Identifying a crystal with the required mean nearest-neighbour distance among crystals that contain niobium

Among 10 crystals that contain niobium, which one has a mean nearest-neighbour distance of 2.487 Å, to within 0.040 Å? Candidates are calculated one after the other with SCAN in VASP. For all candidates, the mean atomic mass is available in advance. The values are as follows.

| candidate | structure | mean atomic mass (u) |
|---|---|---|
| NbTe4 | P4/mcc | 120.7 |
| HfTiNbN3 | P3m1 | 60.2 |
| Nb2PtSi2 | Immm | 87.4 |
| TaNbP2 | Pmm2 | 84.0 |
| LiNbO3 | Cmcm | 29.6 |
| TaNbTe8 | P422 | 129.5 |
| ZrHf2NbO8 | Pmm2 | 55.8 |
| BaNbAsO6 | P312 | 44.6 |
| NbSiSnC | Pmn2_1 | 62.9 |
| Nb4W5 | P-3m1 | 143.4 |

Previous calculations on crystals that contain niobium show a tendency for the mean nearest-neighbour distance to be larger when the mean atomic mass is higher. This tendency informs the choice of the next candidate. TaNbTe8 is taken as the first candidate. The calculated mean nearest-neighbour distance is 2.871 Å. The target has been exceeded, which calls for a lower mean atomic mass. The next candidate is Nb2PtSi2, with 87.4 u, and the result is 2.477 Å. This crystal is therefore the one sought, and the search ends after two runs.